A series of PBEsol calculations in CP2K 2026.2 was undertaken to establish the thickness of a hydrogen-capped film with (100) faces at which the minimum direct gap of SiGe (Pmma) lies within 0.050 eV of 1.533 eV. Runs are possible at 3.9, 5.9, 7.9 and 9.8 Å and at no other settings.

The initial run was made at 9.8 Å and produced 1.084 eV. The starting setting was the most extreme one available. Its value fell short of the target. Settings on the far side do not exist, so the search moved the other way. With 5.9 Å, the value is 1.517 eV. The tolerance is met, and the search is accordingly closed.